### Screening crystals of space group Imm2 by effective hole mass

Looking for an effective hole mass of 0.50 mₑ within 0.02 mₑ among 11 crystals of space group Imm2, calculating one candidate at a time with SCAN in VASP 6.6.1.

Earlier calculations give the minimum direct gap for all candidates, collected in this table.

<table>
<tr><th>candidate</th><th>minimum direct gap (eV)</th></tr>
<tr><td>YGa3InN5</td><td>1.2</td></tr>
<tr><td>B5SbAs2P2</td><td>0.6</td></tr>
<tr><td>AlIn4AsP4</td><td>1.1</td></tr>
<tr><td>AlIn2SbP2</td><td>0.6</td></tr>
<tr><td>MgCd2S3</td><td>2.2</td></tr>
<tr><td>Ga5SbAs2P2</td><td>0.7</td></tr>
<tr><td>MgCd2Se3</td><td>1.6</td></tr>
<tr><td>MgCd2Te3</td><td>1.6</td></tr>
<tr><td>YAl3InN5</td><td>2.0</td></tr>
<tr><td>YSc3InN5</td><td>1.1</td></tr>
<tr><td>SiGe9</td><td>0.4</td></tr>
</table>

In earlier results for crystals of space group Imm2, those with a larger minimum direct gap mostly showed a larger effective hole mass. So we lean on the minimum direct gap when choosing.

MgCd2Se3 goes first and gives 0.38 mₑ.

That falls short. Trying a larger minimum direct gap with YAl3InN5 (2.0 eV) gives 0.49 mₑ.

So this crystal is the one the search was after. Done after two runs.